The task is to find which of 11 crystals of space group P3m1 comes to a mean nearest-neighbour distance of 2.2279 Å, allowing 0.0200 Å. The candidates are calculated with WC in SIESTA, one at a time. For every candidate, the mean atomic mass is already available, as shown below.

| candidate | mean atomic mass (u) |
|---|---|
| Cd8Se3S5 | 81.0 |
| ZnHgSeS | 94.3 |
| MgHg2Se2S | 102.6 |
| MgZn2Se2S | 57.5 |
| Si2Ge2SnC | 55.4 |
| HfTiTaN3 | 74.9 |
| AlGa2SbAs2N2 | 58.3 |
| MgCd2Se2S | 73.2 |
| GaAl3N4 | 25.8 |
| Al2GaP3 | 36.1 |
| Si7Sn | 39.4 |

Among crystals of space group P3m1, a higher mean atomic mass has mostly been found together with a larger mean nearest-neighbour distance in earlier results, so this helped decide which candidate to try next.

The search starts with GaAl3N4, which gives 1.9085 Å. This is too low, so the next candidate has a higher mean atomic mass: Si2Ge2SnC, with 55.4 u. It gives 2.2264 Å. With this value inside the tolerance, this crystal is the one that was looked for.